**Matching a target formation energy among crystals of four elements**

Which of 11 crystals of four elements has a formation energy of -0.33 eV/atom, within 0.08 eV/atom? The formation energy is calculated for one candidate at a time, with PBEsol in VASP 6.6.1. Earlier calculations give the volume per atom for every candidate, as shown in the table.

```
candidate    structure  volume per atom (Å³)
NiPd3Pt2Si3       Amm2                 13.54
SrCaFe4As4        Cmmm                 16.47
TiAlCuPt          P4mm                 13.91
Mg4ZnCdO6         C2/m                 10.10
GaFeP2O6           R3m                 12.64
Al2Ga3InAs6         Cm                 23.64
K2MgC2O6          R-3m                 11.99
SiGe2SnO8           C2                 15.29
LiAlC2O6           R-3                  8.69
Lu2TaNbO8           C2                 11.74
GeSb2Te2S2        Imm2                 27.27
```

For crystals of four elements, earlier results suggest that the volume per atom and the formation energy tend to rise together. Candidates with a larger volume per atom are therefore expected to have a higher formation energy.

For Mg4ZnCdO6, the first candidate, the calculated formation energy is -2.25 eV/atom. Since the value is too low, we turn to Al2Ga3InAs6, with a larger volume per atom of 23.64 Å³. The result is -0.32 eV/atom. With this result, the search has found its crystal after two runs.